We search 10 crystals of space group R3 for one whose minimum optical phonon frequency equals 89 cm⁻¹ within 2 cm⁻¹. Each candidate requires a calculation with PET-MAD-S 1.6, carried out in UPET 0.3.1.

Earlier calculations give the bulk modulus for each candidate, as shown below.

```
candidate,bulk modulus (GPa)
Ru4GeSn3,140
Ge7Te6Se,30
Mg2VBO6,135
Zr3Si3N8,167
Ru4SiSn3,147
MgCdSn2O6,152
Ag3SCl,41
InB2P3,92
ScAlGa2S6,93
HfCd2GeO6,161
```

Earlier results for crystals of space group R3 show that those with a higher bulk modulus mostly have a higher minimum optical phonon frequency. This guides the choice of the next candidate. Starting with Ru4GeSn3, the minimum optical phonon frequency is found to be 83 cm⁻¹. This is too low, so a crystal with a higher bulk modulus is chosen next: Ru4SiSn3, with a bulk modulus of 147 GPa. It gives 89 cm⁻¹. The result falls within the tolerance, and the search among the crystals stops here after two runs.